Sought is the pressure at which YGa5Co (P4/mmm) has a density of 7.36 g/cm³ (within 0.02 g/cm³). Calculations with r2SCAN in the unnamed code are used for this. No settings other than 0, 1.5, 3 and 6 GPa are accessible for the runs.

The search is started at 3 GPa, where 7.16 g/cm³ results. It is known that pressure raises the density. With the current value too low, the search was therefore moved to 6 GPa, which gave 7.35 g/cm³. The target of 7.36 g/cm³ is reached within the tolerance. No further settings were tried.